Target: a band gap of 5.426 eV ± 0.030 eV for SiGeN2O (P2_1), by adjusting the biaxial strain in the (100) plane. Calculations: G0W0@PBE, VASP. All calculations start from structures relaxed with PBE. Runs are restricted to 0, +0.75, +1.5 and +2.25 %, and no other settings can be requested.

The first run, at 0 %, gives 5.702 eV.

+1.5 % is tried next and gives 5.489 eV. It was the only direction left, because the first run used an extreme setting and its value was too high.

A straight line through the two latest runs hits the target near +1.94 %, so the next run is at +2.25 %. It gives 5.346 eV.

Neither +1.5 % nor +2.25 % gives a result within the tolerance, although the target 5.426 eV lies between them and no setting lies in between. Of the two, +1.5 % is closer, with 5.489 eV. A linear estimate places the target at about +1.83 %.

All runs from this page are collected below in the order they were carried out.

\begin{tabular}{lr}
\hline
strain (\%) & band gap (eV) \\
\hline
0 & 5.702 \\
1.5 & 5.489 \\
2.25 & 5.346 \\
\hline
\end{tabular}